**Matching a wanted density of states near the Fermi level within crystals of space group I4/mmm**

Using AM05 in SIESTA, we calculate the density of states near the Fermi level of 13 crystals of space group I4/mmm one after the other until one of them comes within 0.02 states/eV per atom of 0.32 states/eV per atom. The crystal structures had been relaxed with r2SCAN before these calculations.

Below are the candidates together with their known mean atomic mass.

```
candidate	mean atomic mass (u)
W3As4	122
TiGa5Cu2	65
Ti2Pd	67
Sr2VO4	41
TlAg2Se2	116
AlAg8	99
SrPd2As2	90
LaPd2As2	100
NbNi3	67
BaZn2P2	66
CaPd2As2	81
TlNi2Se2	96
Zn2SnO3	50
```

For crystals of space group I4/mmm, earlier calculations show that the density of states near the Fermi level is mostly higher where the mean atomic mass is higher. We made use of this trend when choosing candidates.

We start with AlAg8, which gives 0.27 states/eV per atom. Since the value is too low, the next choice is TlAg2Se2, with a higher mean atomic mass of 116 u. Its result is 0.69 states/eV per atom. A linear estimate from the last two results gives a mean atomic mass of about 101 u. The closest remaining candidate is LaPd2As2, at 100 u. It gives 0.32 states/eV per atom. This is the crystal we were looking for, so the search ends here.